Among 9 crystals of two elements, we look for one whose volume per atom lies within 0.60 Å³ of 12.65 Å³. The calculations use the unnamed code at the PBEsol level, one candidate at a time.

Each candidate's mean atomic mass has already been determined and is shown in the following table.

| candidate | mean atomic mass (u) |
|---|---|
| PbTe (rock salt) | 167.40 |
| CrN (Pmmn) | 33.00 |
| MnIr (P4/mmm) | 123.58 |
| PdPt (R-3m) | 150.75 |
| WGe2 (Fm-3m) | 109.70 |
| SnSe (rock salt) | 98.84 |
| TiO (P-62m) | 31.93 |
| TiAl (Cmmm) | 37.42 |
| NiSb2 (Pnnm) | 100.74 |

The choice of candidate is guided by earlier results for crystals of two elements: in these, the mean atomic mass and volume per atom mostly rise together, so a higher mean atomic mass points to a larger volume per atom. The search starts with PdPt. Its volume per atom comes out at 14.74 Å³. Since the value is too high, MnIr is tried next because of its lower mean atomic mass of 123.58 u. Its result is 12.44 Å³. As this falls within the tolerance, the search ends with this crystal after two runs.